The density of GeSnSe4 (P-3m1) as a function of biaxial strain in the (0001) plane

We ask at which biaxial strain in the (0001) plane the density of GeSnSe4 (P-3m1) reaches 5.660 g/cm³, within 0.009 g/cm³. r2SCAN+D3(BJ) calculations in VASP answer this. Calculations are available only at -1, 0, +1 and +2 %.

The first run, at 0 %, gives 5.718 g/cm³. Because stretching a crystal usually lowers its density, a result that is too high points to +2 %. That setting gives 5.600 g/cm³. A straight line through the last two points meets the target near +1.0 %. We take +1 %, the nearest setting, which gives 5.655 g/cm³. This is within the tolerance of the target, so the search stops.